Finding the strain along [0001] under uniaxial stress that gives Mo2TeS3 (P3m1) the uniaxial stress we want

We want the strain along [0001] under uniaxial stress at which the uniaxial stress of Mo2TeS3 (P3m1) reaches −1.06 GPa, within 0.09 GPa, and we find it with LDA calculations in Quantum ESPRESSO. Here the calculations cover -1.5, -0.75, +0.75 and +1.5 % and no other settings.

At −0.75 %, our first calculation gives −0.48 GPa.

Right now we are too high. Here the physics helps: more stretching needs more tensile stress. That points us to −1.5 %, which gives −1.02 GPa. We now hit −1.06 GPa within the tolerance, which finishes the search after two runs.